This search aims to identify, among 11 crystals of three elements, one whose electronic permittivity equals 8.898 within 0.200. The electronic permittivity of each candidate is computed individually with PBE in the unnamed code.

The minimum direct gap of each candidate is known from earlier calculations and is listed below.

| candidate | structure | minimum direct gap (eV) |
|---|---|---|
| Na5LiS6 | Amm2 | 1.609 |
| GaAlN2 | P-4m2 | 2.645 |
| Na2CO3 | C2/m | 3.874 |
| SrSb2O6 | P-31m | 3.112 |
| Na3ScCl6 | P2_1/c | 4.029 |
| ZnHg2S3 | C2 | 1.606 |
| Al2AsP | C2 | 1.505 |
| Cs2SnCl6 | Fm-3m | 2.654 |
| SrMgH4 | Cmc2_1 | 3.290 |
| CaSb2O6 | P-31m | 3.034 |
| Ca2BrCl3 | P-6m2 | 4.000 |

In earlier results for crystals of three elements, the minimum direct gaps and electronic permittivities mostly move in opposite directions: a larger minimum direct gap goes with a lower electronic permittivity. The search draws on this.

1. For Na3ScCl6, the first candidate, the result is 2.865.
2. Since the value falls short of the target, the next candidate should have a smaller minimum direct gap. The calculation for Al2AsP, whose minimum direct gap is 1.505 eV, gives 8.783.

With this result inside the tolerance, the search identifies this crystal as the one sought.